Target: a minimum direct gap of 5.561 eV, within 0.200 eV. Candidates: 8 crystals of two elements. I calculate them one by one with B3LYP, in VASP. All structures had been relaxed with PBEsol first. I already have the mean atomic mass for each candidate. It is listed here:

```json
[
  {"candidate": "CdSe (wurtzite)", "mean atomic mass (u)": 96},
  {"candidate": "Lu2O3 (R-3c)", "mean atomic mass (u)": 80},
  {"candidate": "MgO (rock salt)", "mean atomic mass (u)": 20},
  {"candidate": "GeO2 (P3_121)", "mean atomic mass (u)": 35},
  {"candidate": "BaF2 (fluorite)", "mean atomic mass (u)": 58},
  {"candidate": "WS3 (P4/ncc)", "mean atomic mass (u)": 70},
  {"candidate": "Si3N4 (P6_3/m)", "mean atomic mass (u)": 20},
  {"candidate": "SiGe3 (P3m1)", "mean atomic mass (u)": 61}
]
```

I rely on a trend seen in earlier results for crystals of two elements: a higher mean atomic mass usually means a smaller minimum direct gap.

The first calculation, for MgO, gives 6.941 eV.

The result is above the target, so the next pick has a higher mean atomic mass. That is GeO2, with 35 u, and it gives 5.648 eV.

That is the crystal sought. I needed two runs to find it.